The strain along [11-20] under uniaxial stress at which the uniaxial stress of InSe (R3m) reaches 0.831 GPa, within 0.080 GPa, is sought here by calculations with PET-OMat-S+D3(BJ) in UPET 0.3.1. The settings considered here are restricted to -1.6, -0.8, +0.8 and +1.6 %.

An initial run is made at -1.6 % and results in -0.853 GPa.
It is known that more stretching needs more tensile stress. With the current value too low, the calculation was therefore repeated at +0.8 %, which yielded 0.414 GPa.
A linear estimate from the last two runs places the target near +1.59 %. The closest setting available is +1.6 %, and it yields 0.817 GPa.
This lies within the tolerance, and the search was concluded after three runs.